At which thickness of a film with (010) faces does the band gap of CsCN (Amm2) come to 5.003 eV, within 0.010 eV? Calculations with r2SCAN in GPAW 26.7.0 are used to answer this. Runs can be performed at 8.6, 11.5, 14.4 and 17.2 Å, and at no other setting.

At 14.4 Å, the first run yields 4.827 eV. The result falls short of the target. To establish the direction, a second run is made at 11.5 Å. It gives 4.921 eV. The result approached the target without reaching it. The next run, at 8.6 Å, continues in that direction and gives 5.002 eV. This is within the tolerance, and the search was stopped after three runs.